Our goal is a band gap of 2.79 eV for Mg2SiGeO6 (Cm), within 0.01 eV, and the setting we can change is the strain along [001] under uniaxial stress. We find it by running GLLB-SC calculations in GPAW. Before these calculations, the crystal structures had been relaxed with r2SCAN. Only the following settings are open to us for calculations: -1.5, -0.75, 0, +0.75 and +1.5 %. Any answer must come from one of these.

Our first calculation is at 0 %, and the result is 2.82 eV.

This is too high. From one run alone we cannot tell which way to move, so a second run is made at -0.75 %. It gives 2.79 eV. Because this is within the tolerance, the search is finished after two runs.